A crystal is sought among 10 crystals of two elements whose density lies within 0.10 g/cm³ of 6.33 g/cm³. The candidates are calculated in turn with PET-OMat-S+D3(BJ), run in UPET. The following table gives the known mean atomic mass of every candidate.

```
candidate  structure  mean atomic mass (u)
GaS              R3m                 50.89
SnF4            P2/c                 38.94
GeO2          P6_222                 34.88
Te2Se             C2                111.39
HfS2       CdI2 type                 80.87
SeO2          Pmc2_1                 36.99
BaSe3           C2/m                 93.56
SiO2        P6_3/mmc                 20.03
SiS2       CdI2 type                 30.74
MnS2             P-1                 39.69
```

Earlier results for crystals of two elements show that those with a higher mean atomic mass mostly have a higher density. This guides the choice of candidates.

For GaS, chosen first, the result is 3.95 g/cm³.

Since the value falls short of the target, we turn to a crystal with a higher mean atomic mass, Te2Se (111.39 u). Its result is 6.34 g/cm³.

In total two runs were needed, and the crystal found is Te2Se, with 6.34 g/cm³.